This section looks for the pressure at which the lattice parameter c of TiRuS4 (Cmmm) comes to 3.471 Å (to within 0.004 Å). The calculations use PBE in CP2K. Runs are possible at 0, 2.5, 5, 7.5 and 10 GPa and at no other settings.

Starting at 0 GPa, we obtain 3.531 Å. The current value is too high. It is known that pressure usually shortens the lattice parameters, so the appropriate next step is 5 GPa, for which the value is 3.490 Å. Drawing a straight line through the last two results, we expect the target at about 7.3 GPa. The nearest setting we can use is 7.5 GPa. It gives 3.471 Å. At 7.5 GPa, with 3.471 Å, the target of 3.471 Å is met. This took three runs.